For Ni2PdPtGe4 (Pm) we set out to find the biaxial strain in the (001) plane at which its strain normal to the plane reaches 1.31 %, within 0.30 %, by calculation with PET-OMat-S in UPET. The set of settings we were able to run comprises -2, -1, +1 and +2 % and nothing else.

A first run at -2 % yielded 2.63 %. Since a crystal that is stretched in a plane usually gets thinner across it, and the value found so far was too high, the search shifted to +1 %, where the result was -1.24 %.

A straight line through the last two runs reaches the target at about -1.0 %. The nearest available setting is -1 %, and the run there gave 1.27 %. That is close enough to the target of 1.31 %, and no further runs were needed.